At which pressure does the lattice parameter a of Na2MgC2O6 (R-3) reach 4.9478 Å, within 0.0050 Å? This question is answered by calculations with PBE in VASP. Calculations can be carried out only at the following settings: 0, 2.5, 5 and 7.5 GPa.

The run at 0 GPa serves as a starting point and gives 4.9928 Å. It is known that pressure usually shortens the lattice parameters. With the present value too high, the search therefore continues with 2.5 GPa, and the result is 4.9513 Å. This result lies within the tolerance of the target, and the search ends here.